Finding the right share of Nb replaced by V for the transverse speed of sound of Nb6CoRh (Pm-3)

At what share of Nb replaced by V does the transverse speed of sound of Nb6CoRh (Pm-3) reach 3.679 km/s, within 0.040 km/s? Calculations with PBEsol in the unnamed plane-wave code answer the question. The calculations could be run only at 0, 16.7, 83.3 and 100 %.

The search begins at 100 %, which gives 3.877 km/s. Starting at one end of the range gave a value above the target. The search can now only go in one direction. It continues with 83.3 %. The result there is 3.652 km/s. This result is close enough to the target of 3.679 km/s. The search is over after two runs. Interpolating between the calculated points gives about 85.3 % for exactly 3.679 km/s.